Calculations with r2SCAN in the unnamed code are used to find, among 11 crystals of space group Imm2, a crystal whose minimum direct gap equals 4.59 eV to within 0.08 eV. Only one candidate is calculated at a time.

The following table lists the mean nearest-neighbour distance of the candidates as determined in earlier calculations.

| candidate | mean nearest-neighbour distance (Å) |
|---|---|
| Ga2Se2S | 2.304 |
| MgCdHg3Se5 | 2.640 |
| Hf3Ti3N8 | 1.997 |
| Al3SbAsP | 2.471 |
| Lu2Sc2Ga2InN7 | 2.200 |
| Sr2Ca2Bi2O | 2.801 |
| K4HfCS6 | 2.384 |
| SrHfAl2O6 | 1.953 |
| Al2Ga3P5 | 2.363 |
| Ga5Sb2As3 | 2.489 |
| Ga2In3As5 | 2.522 |

Among crystals of space group Imm2, earlier results indicate that the minimum direct gap is mostly smaller where the mean nearest-neighbour distance is larger. This trend was used in selecting candidates.

Starting with Ga5Sb2As3, a value of 0.29 eV is obtained. This result is too low, so a crystal with a smaller mean nearest-neighbour distance is taken next: SrHfAl2O6, with a mean nearest-neighbour distance of 1.953 Å. It gives 4.61 eV. As this value lies within the tolerance of the target, the search among the crystals was concluded with this candidate.